A wanted band gap among crystals with the cubic perovskite structure

Which of 9 crystals with the cubic perovskite structure has a band gap of 3.21 eV, within 0.10 eV? The band gap is calculated with WC in Quantum ESPRESSO 7.5, one candidate at a time.

Earlier calculations give the following values of volume per atom for the candidates.

```
candidate  volume per atom (Å³)
LaAlO3                   10.807
SrTiO3                   11.833
YCuO3                    10.467
BaZrO3                   14.684
SrZrO3                   14.144
BaVO3                    11.963
AlGaO3                    9.676
SrHfO3                   13.896
YAlO3                     9.988
```

Among crystals with the cubic perovskite structure, a larger volume per atom has mostly gone with a larger band gap in earlier results. The search uses this to pick candidates.

The search begins with YCuO3, whose band gap is 0.00 eV. Below the target. Next is SrZrO3, with a volume per atom of 14.144 Å³, which is larger. The calculation gives 3.30 eV. That matches the target 3.21 eV within the tolerance, and the search ends after two runs.